To find the biaxial strain in the (0001) plane at which Al7As5P2 (R3m) has a strain normal to the plane of −0.24 %, within 0.05 %, a series of PET-MAD-S 1.6 calculations was run in UPET. Runs can be performed at -1, -0.5, +0.5 and +1 %, and at no settings in between.

At −1 %, the first calculation gives a value of 0.47 %. At this point the result is too high. It is known that a crystal that is stretched in a plane usually gets thinner across it. This points the search toward −0.5 %, where the value is 0.23 %. A linear estimate from the last two results places the target near +0.48 %, so the next run is at +0.5 %, the closest available setting. It yields −0.24 %. Since this falls within the tolerance, the search is finished.